Target in-plane stress for Ta4VN5 (P-6m2): search over biaxial strain in the (0001) plane

At which biaxial strain in the (0001) plane does the in-plane stress of Ta4VN5 (P-6m2) come to −11.39 GPa, within 1.00 GPa? Calculations with MACE-MPA-0 in MACE 0.3.16 are used to answer this. Runs can be performed at -1.6, -0.8, +0.8 and +1.6 %, and at no other setting.

A first calculation at +1.6 % gives 11.33 GPa.
It is known that more stretching needs more tensile stress. As the value was too high, the search moved to −0.8 %, and the result was −5.75 GPa.
A linear estimate based on the last two runs points to about −1.59 %, and the nearest available setting, −1.6 %, yields −11.69 GPa.
The result agrees with the target of −11.39 GPa within the tolerance, so no further runs were made.